The aim is to set the strain along [001] under uniaxial stress so that Sc2Ge3Te3Se3 (C2/m) reaches a volume per atom of 26.20 Å³, to within 0.01 Å³. Calculations with PET-OMat-S in UPET are used for this. The available settings are -0.8, 0, +0.8 and +1.6 %. No others can be run.

At +1.6 %, the starting point, the value is 26.46 Å³. The result so far is too high. Physics gives a guide here: stretching a crystal usually gives it more volume. Following it, we choose 0 % and obtain 26.28 Å³. A linear estimate from the last two points puts the target near -0.71 %. We run at -0.8 %, the closest setting on offer, and get 26.20 Å³. The target is met, so the search finishes.